**Finding the strain along [100] under uniaxial stress at which Ti3NbSi8 (Pmm2) reaches a target volume per atom**

For Ti3NbSi8 (Pmm2), which strain along [100] under uniaxial stress brings the volume per atom to 14.20 Å³, within 0.01 Å³? We calculate it with PBEsol, using VASP. Any run has to use one of -2, -1, 0, +1 and +2 %. Settings in between are not available.

At 0 % the result is 14.08 Å³. So far the result is too low. The physics helps here: stretching a crystal usually gives it more volume. Following that, we run +1 % and obtain 14.14 Å³.

A straight line through the last two runs reaches the target at about +2.0 %. The nearest available setting is +2 %, and it gives 14.20 Å³. That is inside the tolerance. No further runs are needed.